Searching crystals that contain tantalum for a target shear modulus

Which of 10 crystals that contain tantalum reaches a shear modulus of 81.2 GPa, within 4.0 GPa? We answer this with PET-MAD-S 1.6 in UPET 0.3.1, calculating one candidate at a time. The table below shows the mean nearest-neighbour distance of each candidate, as found in earlier calculations.

```
candidate	structure	mean nearest-neighbour distance (Å)
Ta2VW3	Cmmm	2.699
Ta4NbC5	R-3m	2.228
TaVP2	Pmm2	2.445
TaNbW2	Pmmm	2.791
TaW	Imma	2.770
Ta5W3	P2/m	2.774
TaMo5N6	C2/m	2.175
Hf2Ta3C5	R-3m	2.254
TaSi8SnC10	R3m	1.905
TaV2CN2	P3m1	2.106
```

Earlier results for crystals that contain tantalum show that those with a larger mean nearest-neighbour distance mostly have a lower shear modulus. This guides the choice among the candidates.

For TaVP2, the first candidate, the calculation yields 117.4 GPa.

Since the value is too high, we move to a larger mean nearest-neighbour distance and calculate Ta2VW3 (2.699 Å), which yields 79.3 GPa.

This is the crystal the search looks for, so the search stops.